### Screening tungsten-doped crystals that contain nitrogen for a chosen change in volume per atom

Task: find which of 12 tungsten-doped crystals that contain nitrogen had a change in volume per atom of -0.795 %, within 0.050 %. The change in volume per atom was calculated with PET-OMAD-S in UPET, one candidate at a time.

Earlier calculations had given the distance to the site's neighbours for every candidate. These values are listed below.

| candidate | crystal structure | defect | mean distance to neighbours (Å) |
|---|---|---|---|
| HfTa2NbN4 | P-6m2 | W-doped, cell of 32 atoms | 2.189 |
| TiNbCN | P4/mmm | W-doped, cell of 32 atoms | 2.154 |
| Hf2CN | R-3m | W-doped, cell of 28 atoms | 2.262 |
| TaNbCN | Pmm2 | W-doped, cell of 32 atoms | 2.192 |
| Zr3NbC2N2 | R-3m | W-doped, cell of 32 atoms | 2.226 |
| Hf2InN | P6_3/mmc | W-doped, cell of 32 atoms | 2.218 |
| Ti4CN | Cmmm | W-doped, cell of 24 atoms | 2.087 |
| Zr2NbC2N | P-3m1 | W-doped, cell of 24 atoms | 2.232 |
| VRuCN | P3m1 | W-doped, cell of 32 atoms | 2.066 |
| TaNb2N3 | Amm2 | W-doped, cell of 30 atoms | 2.179 |
| Hf2TiCN2 | I4mm | W-doped, cell of 30 atoms | 2.242 |
| Hf2NbN3 | P-3m1 | W-doped, cell of 24 atoms | 2.205 |

Among tungsten-doped crystals that contain nitrogen, a larger distance to the site's neighbours had mostly gone with a smaller change in volume per atom in earlier results. The search was steered by this. Run 1 was on W-doped Ti4CN. The change in volume per atom came to -0.115 %. To bring the value down toward the target, a larger distance to the site's neighbours was tried: W-doped TiNbCN, at 2.154 Å, which gave -0.514 %. Fitting a straight line to the last two results pointed to a distance to the site's neighbours of about 2.201 Å. Next was W-doped Hf2NbN3, with 2.205 Å, the nearest available. Result: -0.555 %. Since the value was too high, the next candidate needed a larger distance to the site's neighbours. W-doped Zr3NbC2N2, at 2.226 Å, was run and gave -0.577 %. The last result was above the target. Next was W-doped Zr2NbC2N, chosen for its larger distance to the site's neighbours of 2.232 Å, and it gave -0.779 %. Its result lay within the tolerance, so this was the crystal looked for. The search ended after five runs.